Among 11 crystals of two elements, we search for one whose maximum zone-centre phonon frequency without LO shift is 299 cm⁻¹ within 20 cm⁻¹. The candidates are calculated one by one with r2SCAN, using VASP 6.6.1. Earlier calculations provide the mean nearest-neighbour distance of every candidate, as summarized in the following table.

```
candidate,structure,mean nearest-neighbour distance (Å)
MoP,WC type,2.453
SnO2,Pa-3,2.082
TaAg,Cmmm,2.740
TiSe2,P4_2/mnm,2.493
BaO,rock salt,2.792
TiGa,P4/nmm,2.820
Al2O3,R-3c,1.855
CoSi,Pnma,2.264
Ge5Sn3,P-43m,2.559
TiIr,Pmma,2.659
CoO,rock salt,2.105
```

In crystals of two elements, as earlier results show, the maximum zone-centre phonon frequency without LO shift mostly decreases as the mean nearest-neighbour distance becomes larger. This served as our guide in the search. Our first candidate, Al2O3, gives a maximum zone-centre phonon frequency without LO shift of 762 cm⁻¹. To bring the value down, we take Ge5Sn3, which has a larger mean nearest-neighbour distance (2.559 Å). This gives 251 cm⁻¹. A linear estimate from the last two results gives a mean nearest-neighbour distance of about 2.493 Å. The closest remaining candidate is TiSe2, at 2.493 Å. It gives 313 cm⁻¹. This crystal is the one the search was after. Finding it took three runs in total.